For Ba2HfTiO6 (P4/mmm), the biaxial strain in the (100) plane giving a density of 7.04 g/cm³ within 0.02 g/cm³ is sought by calculation (MACE-MPA-0, MACE). Only the following settings are open for runs: -1.6, -0.8, 0, +0.8 and +1.6 %.

Starting at 0 %, the result is 7.07 g/cm³. So far the value is too high. The next run uses +1.6 %, chosen because stretching a crystal usually lowers its density. It gives 6.92 g/cm³. The target lies between the results at 0 % and +1.6 %. Next run at +0.8 %, between them: 6.99 g/cm³. Search ended without a match. The results for 0 % and +0.8 %, which are neighbouring settings, lie on either side of 7.04 g/cm³, both outside tolerance. 0 % is closest at 7.07 g/cm³. Interpolated setting for the target: about +0.30 %.